## The strain along [0001] under uniaxial stress at which TaWN2 (P3m1) reaches a target density of states near the Fermi level

To find the strain along [0001] under uniaxial stress giving TaWN2 (P3m1) a density of states near the Fermi level of 0.65 states/eV per atom (tolerance 0.01 states/eV per atom), a series of LDA calculations was carried out in SIESTA 5.4.2. Calculations are available only at -2, -1, 0, +1 and +2 %.

A first run at 0 % yields 0.72 states/eV per atom.
Too high, but with only one point the direction is unclear. A second run at +1 % gives 0.76 states/eV per atom.
A linear estimate from the last two runs puts the target at roughly -1.7 %. The closest setting available is -2 %, and it gives 0.65 states/eV per atom.
That is close enough to the target of 0.65 states/eV per atom, and the search stops after three runs.